Tuning the lattice parameter c of Fe4Ni7Pt5 (Cmm2) through the share of Fe replaced by Mn

The aim of this part of the work was to locate the share of Fe replaced by Mn for which the lattice parameter c of Fe4Ni7Pt5 (Cmm2) equals 7.4540 Å within a tolerance of 0.0030 Å. The calculations were carried out with PET-OMat-S in UPET 0.3.1. Since runs are possible only at 0, 25, 50, 75 and 100 %, the answer is restricted to these values.

An initial calculation at 50 % yields 7.4489 Å. Being too low, this result called for a second run to establish the direction of change. At 100 %, we obtain 7.4715 Å.

The target therefore lies between the results at 50 % and 100 %, so the next calculation was made at 75 %, between the two. It gives 7.4615 Å. No available setting reached the target of 7.4540 Å within the tolerance. Although it lies between the results for the adjacent settings 50 % and 75 %, both miss it, with 50 % coming closest at 7.4489 Å. A straight line between the two results would reach the target at about 60 %.